Target: lattice parameter c of 6.932 Å for TaNbO4 (Pmmm), within 0.003 Å. Setting to vary: pressure. Calculations with PBEsol in VASP. The available settings are 0, 3, 6 and 9 GPa. Nothing in between can be run.

Started at 0 GPa. Result: 6.978 Å. So far the value is too high. We know that pressure usually shortens the lattice parameters. That points to 6 GPa, which gives 6.931 Å. This is within the tolerance of the target. The search ends.